Using PBE in CP2K 2026.2, we look for the pressure at which GeSn (zinc blende) reaches a density of 5.663 g/cm³, allowing a deviation of 0.030 g/cm³. We cannot choose the setting freely, because runs are possible only at 0, 1.5, 3, 4.5 and 6 GPa.

We start at 6 GPa and obtain 5.807 g/cm³. As pressure raises the density, and the present value is too high, the search moves towards 3 GPa. With this setting we obtain 5.536 g/cm³. Drawing a straight line through the last two results, we expect the target near 4.4 GPa. We run the closest available setting, 4.5 GPa, and obtain 5.677 g/cm³. The result therefore meets the target of 5.663 g/cm³ within the tolerance, and we end the search.